Finding the biaxial strain in the (010) plane at which TiNi (P2_1/m) attains a chosen Fermi velocity

Using PBE in FLEUR MaX-R8.1, I searched for the biaxial strain in the (010) plane at which the calculated Fermi velocity of TiNi (P2_1/m) equals 1.873 ×10⁵ m/s to within 0.005 ×10⁵ m/s. Calculations can be carried out only at the following settings: -4.5, -3, -1.5 and 0 %.

The initial calculation at 0 % resulted in 2.031 ×10⁵ m/s. Starting from an extreme setting gave a value that was too high. With every remaining setting on one side, -1.5 % was tried next, and the result was 1.942 ×10⁵ m/s. From a linear estimate through the last two points, the target should lie at roughly -2.7 %. I chose -3 % as the nearest available setting, which gave 1.887 ×10⁵ m/s. The last step moved in the right direction but not far enough, so I went on to -4.5 %, which gave 1.862 ×10⁵ m/s. Neither -4.5 % nor -3 % brought the result within the tolerance, although these adjacent settings bracket the target of 1.873 ×10⁵ m/s. The best of the two is -4.5 %, at 1.862 ×10⁵ m/s. By linear interpolation, the target would be met at approximately -3.8 %.